## Strontium-doped crystals screened for a target change in volume per atom

Target: change in volume per atom of 1.8 %, within 0.1 %, among 11 strontium-doped crystals. Method PBE, program GPAW, one candidate per run. Values of distance to the site's neighbours for the candidates are known from earlier calculations and are given in the following table.

```
candidate  crystal structure                                                               defect  mean distance to neighbours (Å)
LiZnSb                  Pmmn  Sr-doped, +0.5% biaxial strain in the (100) plane, cell of 24 atoms                            3.221
YGa5Co                P4/mmm                                           Sr-doped, cell of 28 atoms                            3.052
NaLiC2                    C2                                           Sr-doped, cell of 24 atoms                            3.024
La3Si2                P4/mbm                                           Sr-doped, cell of 30 atoms                            3.279
BaSi2              CdI2 type                                           Sr-doped, cell of 27 atoms                            3.287
CsMnI3              P6_3/mmc                                           Sr-doped, cell of 30 atoms                            4.084
RbCdF3      cubic perovskite                                           Sr-doped, cell of 40 atoms                            2.907
CaB6                   Pm-3m                                           Sr-doped, cell of 56 atoms                            3.062
BaNaPdH3            P6_3/mmc                                           Sr-doped, cell of 36 atoms                            2.579
K                        bcc                                           Sr-doped, cell of 32 atoms                            4.504
LaCu5                 P6/mmm                                           Sr-doped, cell of 36 atoms                            3.239
```

Earlier results for strontium-doped crystals show that those with a larger distance to the site's neighbours mostly have a smaller change in volume per atom. This trend, which holds for strontium-doped crystals, was used to guide the choice.

Sr-doped K is calculated first: −0.9 %. Too low. Next is Sr-doped BaSi2, whose distance to the site's neighbours is smaller (3.287 Å). Result: −0.7 %. Below target, hence a candidate with a smaller distance to the site's neighbours: Sr-doped RbCdF3 (distance to the site's neighbours 2.907 Å) gives 0.6 %. This is too low, so a crystal with a smaller distance to the site's neighbours is taken next: Sr-doped BaNaPdH3, with 2.579 Å. It gives 1.8 %. With this result the search ends, since this crystal is the one being looked for.